Among 8 crystals of space group P-43m that contain tellurium, I looked for one with a formation energy of -0.2373 eV/atom to within 0.0100 eV/atom. The calculations were done with PBEsol in SIESTA, one candidate at a time.

The table below lists the volume per atom for each candidate, taken from earlier calculations.

```
candidate  volume per atom (Å³)
CdHg3Te4                 34.712
ZnHg3Te4                 33.245
Zn4TeSe3                 24.295
Zn3HgTe4                 30.250
Mg4TeSe3                 28.418
Cd3HgTe4                 34.508
Hg4TeSe3                 30.459
Cd4TeSe3                 29.862
```

For crystals of space group P-43m that contain tellurium, earlier results suggest that the volume per atom and the formation energy mostly rise together: a larger volume per atom tends to mean a higher formation energy. I chose the candidates with this in mind. The first candidate was Hg4TeSe3, with a formation energy of -0.2145 eV/atom. That is too high, so the next candidate has a smaller volume per atom: Cd4TeSe3, with 29.862 Å³. It gave -0.4844 eV/atom. Since the result is below the target, I moved to a larger volume per atom and took Zn3HgTe4 (30.250 Å³), which gave -0.2379 eV/atom. That matches the target of -0.2373 eV/atom within the tolerance, so this is the crystal I was looking for. It took three runs to find it.